Calculations with r2SCAN in VASP are used to find, among 10 crystals of space group Cm that contain sulfur, one whose density is 5.37 g/cm³ within 0.05 g/cm³. Candidates are taken one at a time.

The search is guided by the mean atomic mass, known for all candidates and given below.

| candidate | mean atomic mass (u) |
|---|---|
| MgCd4HgSe4S2 | 87.9 |
| Ge2As2Te4S | 93.1 |
| Sn2Sb2Te3S2 | 103.1 |
| Zn2Pb3Se2S3 | 100.6 |
| Cu3SbTe3S | 90.9 |
| MgZn2S3 | 41.9 |
| Zn2CdHgS4 | 71.5 |
| GaCuHg2Se3S | 100.4 |
| ZnCd3Se2S2 | 78.1 |
| Zr2Hf2SeS7 | 70.2 |

Earlier results for crystals of space group Cm that contain sulfur show that those with a higher mean atomic mass mostly have a higher density. This trend, which holds for crystals of space group Cm that contain sulfur, guides the choice of candidates.

1. The first calculation, for ZnCd3Se2S2, yields 5.07 g/cm³.
2. This is too low, so the next candidate has a higher mean atomic mass: MgCd4HgSe4S2, with 87.9 u. It gives 5.33 g/cm³.

The search therefore ends here, after two runs, with this crystal as the answer.